This search looks among 14 crystals that contain oxygen for one with a band gap of 1.37 eV, within 0.20 eV. Candidates are calculated one by one with PBEsol in Quantum ESPRESSO 7.5. Earlier calculations report the formation energy for all candidates. The values are collected in the following table.

| candidate | structure | formation energy (eV/atom) |
|---|---|---|
| NaLiAl2Si4O12 | C2 | -2.85 |
| HfGeO4 | P2_1/m | -2.55 |
| Ba2SnPbO6 | Fm-3m | -2.03 |
| La2TiMnO6 | P4/mmm | -3.01 |
| AlCdAuO4 | R3m | -1.22 |
| LaSc2AlO6 | R3 | -3.44 |
| Zn3AlGa2In3O12 | Cm | -1.85 |
| Y3ScO6 | R3 | -3.62 |
| Zr2HfTiO8 | P-42m | -3.44 |
| SrTiGa2O6 | R32 | -2.28 |
| SrCuPbO4 | I4mm | -1.37 |
| TaInO4 | P2/c | -2.44 |
| Sr2SnO4 | I4/mmm | -2.45 |
| Ba3Ge2B6O16 | P-1 | -2.56 |

Earlier results for crystals that contain oxygen show a trend. Those with a higher formation energy mostly have a smaller band gap. We use this to guide the choice. We start with TaInO4, which gives 3.63 eV. Too high. A crystal with a higher formation energy is next. Zn3AlGa2In3O12 has -1.85 eV/atom and gives 1.40 eV. This matches the target of 1.37 eV. The search stops with this crystal.